### Which biaxial strain in the (001) plane brings AlCl3 (C2/m) to the wanted in-plane stress

You wanted to know at which biaxial strain in the (001) plane AlCl3 (C2/m) has an in-plane stress of 2.498 GPa, to within 0.300 GPa. I ran PET-MAD-S 1.6+D3(BJ) in UPET at several settings to find out. Only -2.4, -1.2, +1.2 and +2.4 % are available as settings for these runs.

The first run, at −1.2 %, gave −1.356 GPa.

With the current value too low, and given that more stretching needs more tensile stress, the sensible next step was +2.4 %. It produced 2.339 GPa. This lands close enough to the target of 2.498 GPa, and the search ended after two runs.